## Screening crystals of space group P-6m2 that contain germanium for a target shear modulus

The question here is which of 13 crystals of space group P-6m2 that contain germanium has a shear modulus of 29.58 GPa, to within 4.00 GPa. I calculated the shear modulus of the candidates one after another with PET-OMat-S, using UPET 0.3.1. From earlier calculations, I compiled the mean nearest-neighbour distance of all candidates, as listed below.

\begin{tabular}{lr}
\hline
candidate & mean nearest-neighbour distance (Å) \\
\hline
SrMgGe & 2.9593 \\
KGeAsCl2 & 2.6992 \\
Mn2CoRhGe2 & 2.4612 \\
Cr3Ge2 & 2.3590 \\
SrCdGe & 2.9516 \\
Co3SiGe & 2.2855 \\
MgMn6Ge5Sn & 2.5548 \\
Na6GeTe & 2.9916 \\
TiNi6Si3Ge3 & 2.4220 \\
NbCo6Si2Ge4 & 2.4115 \\
TaNi6Si3Ge3 & 2.4324 \\
TiCo6Si5Ge & 2.3635 \\
CdNi2Ag2Ge & 2.6057 \\
\hline
\end{tabular}

The choice of candidates was guided by earlier results for crystals of space group P-6m2 that contain germanium, in which a larger mean nearest-neighbour distance was mostly accompanied by a lower shear modulus.

I started the search with TiNi6Si3Ge3, whose shear modulus came out as 73.65 GPa. Since the result is above the target, the next candidate was KGeAsCl2, with a larger mean nearest-neighbour distance of 2.6992 Å. This gave 5.23 GPa. Drawing a straight line through the two most recent points, I expect the target at a mean nearest-neighbour distance of roughly 2.6005 Å. I therefore calculated CdNi2Ag2Ge, whose mean nearest-neighbour distance of 2.6057 Å is the closest left, and obtained 31.16 GPa. This agrees with 29.58 GPa within the tolerance, so no further candidates needed to be examined.